This brief seeks the biaxial strain in the (001) plane that brings the Fermi velocity of HfNbC2 (P4/mmm) to 6.984 ×10⁵ m/s within 0.005 ×10⁵ m/s, using LDA in Elk 10.4.9. The crystal structures had been relaxed beforehand with PBEsol. The choice of setting is confined to 0, +1.5, +3 and +4.5 %.

First run: 7.017 ×10⁵ m/s at 0 %.

Too high at the first, end-of-range setting. That leaves settings on one side only. The next, +1.5 %, gives 7.004 ×10⁵ m/s.

The straight line through the two most recent runs meets the target at about +3.8 %. At +4.5 %, the nearest setting, the result is 6.926 ×10⁵ m/s.

Since the results at +1.5 % and +4.5 % bracket the target, +3 % is tried next and gives 6.981 ×10⁵ m/s.

That is close enough to 6.984 ×10⁵ m/s, and the search finishes here.

An exact value of 6.984 ×10⁵ m/s would lie at roughly +2.80 %, interpolated between runs.

The complete set of runs, listed in the order performed, is as follows.

| strain (%) | mean Fermi velocity (×10⁵ m/s) |
|---|---|
| 0 | 7.017 |
| 1.5 | 7.004 |
| 4.5 | 6.926 |
| 3 | 6.981 |